Which of 10 crystals that contain yttrium has a Debye temperature of 255 K, within 20 K? The Debye temperature is calculated with SevenNet-0 in SevenNet, one candidate at a time. Earlier calculations give the mean nearest-neighbour distance of each candidate, listed in the table below.

```
candidate	structure	mean nearest-neighbour distance (Å)
YGaO3	R3c	2.03
YBiO3	P-3m1	2.35
LaYTe2O2	Aea2	2.55
YAl2InN4	P-42m	2.02
YAl4Ga4InN10	Pm	2.10
Y3InP2N2	P4/mmm	2.65
YZrPt2	Amm2	2.85
YAlO3	cubic perovskite	2.01
YAlO3	Imma	1.98
YNbPt2	Amm2	2.77
```

For crystals that contain yttrium, the mean nearest-neighbour distance and the Debye temperature mostly move in opposite directions in earlier results, with a larger mean nearest-neighbour distance going with a lower Debye temperature. The choice below follows this.

The search begins with YGaO3, whose Debye temperature is 475 K.

That is too high, so the next candidate should have a larger mean nearest-neighbour distance: LaYTe2O2, with 2.55 Å. It gives 247 K.

Since the result lies within the tolerance, the search is over and this crystal is the one sought.